**Finding the biaxial strain in the (0001) plane at which WTeS (R3m) has the required mean nearest-neighbour distance**

r2SCAN+D3(BJ) calculations in VASP are used to find at which biaxial strain in the (0001) plane the mean nearest-neighbour distance of WTeS (R3m) equals 2.5202 Å, within 0.0007 Å. Calculations can be carried out only at the following settings: -1.5, -1, -0.5 and 0 %.

At 0 %, the first run gives 2.5219 Å. It is known that stretching a crystal usually moves its atoms apart. With the current value too high, the search moves to -1 %, and the run returns 2.5153 Å.

The target lies between the results at -1 % and 0 %, so the next run is at -0.5 %, between the two. It gives 2.5186 Å. None of the available settings gives a result within the tolerance. The target of 2.5202 Å falls between the results of the neighbouring settings -0.5 % and 0 %. -0.5 % is the closer of the two, with 2.5186 Å, and a straight line between both results meets the target at about -0.26 %.